On the biaxial strain in the (001) plane required for a given volume per atom in Fe6CoNi (Amm2)

Using VASP 6.6.1 and PBEsol, a series of runs was performed on Fe6CoNi (Amm2) to locate the biaxial strain in the (001) plane at which its volume per atom equals 10.931 Å³ within 0.010 Å³. Results can be obtained at -0.5, 0, +0.5 and +1 %, but not at intermediate or further settings.

The value obtained at 0 %, the starting point, is 11.001 Å³.

The result up to this point is too high. Given that stretching a crystal usually gives it more volume, the setting -0.5 % is taken next, and it gives 10.931 Å³.

As this lies within the tolerance around the target value, 10.931 Å³, the search stops here after two runs.